Here we search for the strain along [001] under uniaxial stress at which the transverse strain of LaP (rock salt) equals 0.10 % to within 0.02 %, using r2SCAN in VASP 6.6.1. Calculations are only available at the following settings: -1.5, -0.75, +0.75 and +1.5 %.

Our first run is at −1.5 % and gives 0.23 %.

With the value too high at this point, the physics helps: a crystal that is stretched in one direction usually shrinks across it. Following that, the next setting is −0.75 %, which gave 0.11 %.

This meets the target of 0.10 % within the tolerance, so no further runs are needed.